Which of 14 crystals that contain barium reaches a mean nearest-neighbour distance of 2.561 Å, to within 0.050 Å? Candidates are calculated in turn with PBEsol in GPAW 26.7.0.

The search can draw on the mean atomic mass, which is known for every candidate:

| candidate | mean atomic mass (u) |
|---|---|
| BaSn (Cmcm) | 128.02 |
| BaZrNbSnO6 (F-43m) | 53.62 |
| BaPI (Cc) | 98.40 |
| BaPtPb (P-6m2) | 179.87 |
| Ba4ZnCu2HgO8 (I4/mmm) | 66.90 |
| BaH2 (Pnma) | 46.45 |
| BaNi2As2 (C2/m) | 80.91 |
| BaInCuH6 (F-43m) | 35.75 |
| Ba2PCl (R-3m) | 85.27 |
| Ba3CdSn4O12 (Pmm2) | 59.56 |
| BaSb2O6 (P-31m) | 52.98 |
| BaMoS4 (I4_1/a) | 60.25 |
| BaSrNb4O12 (P2/m) | 43.81 |
| BaSbO3 (C2/m) | 61.42 |

Among crystals that contain barium, a higher mean atomic mass mostly goes with a larger mean nearest-neighbour distance, according to earlier results. The search uses this trend to pick the next candidate.

First, BaPtPb is calculated, giving a mean nearest-neighbour distance of 3.018 Å.

This is too high, so a crystal with a lower mean atomic mass is next: BaSn, with 128.02 u. It gives 3.272 Å.

Against the rule of thumb, the value for BaSn is further from the target than before. The mean atomic mass is therefore not all that counts, and further candidates follow. Since the result exceeds the target, the next choice is Ba4ZnCu2HgO8, whose mean atomic mass of 66.90 u is lower. It yields 2.102 Å.

Following a straight line through the two latest results, the target lies at a mean atomic mass near 90.88 u, so Ba2PCl (85.27 u), the nearest remaining candidate, is tried and gives 3.197 Å.

Joining the last two points by a straight line gives about 74.60 u as the mean atomic mass for the target. Among those left, BaNi2As2 at 80.91 u is nearest, with a result of 2.529 Å.

This is the crystal that matches 2.561 Å, found after five runs.